Target: a density of 5.739 g/cm³ for ZnPbP2 (I-42d), within 0.008 g/cm³. The biaxial strain in the (001) plane is varied in HSE06 runs with VASP. Settings are limited to 0, +1, +2 and +3 %.

The search starts at 0 %, which gives 5.802 g/cm³. The value so far is too high. Since stretching a crystal usually lowers its density, the next run uses +2 %, which gives 5.688 g/cm³. Drawing a straight line through the last two results puts the target near +1.1 %. The closest available setting is +1 %, which gives 5.743 g/cm³. This is within tolerance of the target, so the search ends.